We wish to know the biaxial strain in the (001) plane at which the volume per atom of Zr3HfC2N2 (Cm) comes to 11.375 Å³, give or take 0.040 Å³. Calculations with PET-OMAD-S, carried out in UPET, will settle the question. We are restricted to the settings -4.5, -3, -1.5 and 0 %, since runs are possible at these and at no others.

At 0 % the calculation gives 12.140 Å³. As the current value is too high and stretching a crystal usually gives it more volume, the search moves to −3 %. This gives 11.628 Å³. From a linear estimate, about −4.5 % should hit the target. The closest available setting is −4.5 %, and its result is 11.375 Å³. The value is now close enough to 11.375 Å³, and no further runs are needed.